For MgZn4O5 (R3m), we want the biaxial strain in the (10-10) plane that gives a mean nearest-neighbour distance of 1.988 Å within 0.001 Å. Calculations with MACE-MPA-0 in MACE 0.3.16 settle this. Only the settings -2, -1, 0, +1 and +2 % are available for runs.

Starting at 0 %, we get 2.001 Å.

So far the result is too high, and stretching a crystal usually moves its atoms apart. That points to -1 % as the next setting. It gives 1.994 Å.

From the last two runs, a linear estimate places the target at about -1.9 %. At -2 %, the nearest available setting, we obtain 1.988 Å.

This result is close enough to 1.988 Å, so we stop here.